We searched for the pressure at which the density of GeSn5C4 (R3m) equals 6.53 g/cm³ to within 0.05 g/cm³. All runs used PBEsol as implemented in VASP. The calculations are limited to 0, 5, 10, 15 and 20 GPa.

At 5 GPa, the first calculation gave 6.92 g/cm³.

So far the result is too high. It is known that pressure raises the density. The search therefore moves to 0 GPa. There the value is 6.55 g/cm³.

This meets the tolerance. In total, the search required two runs.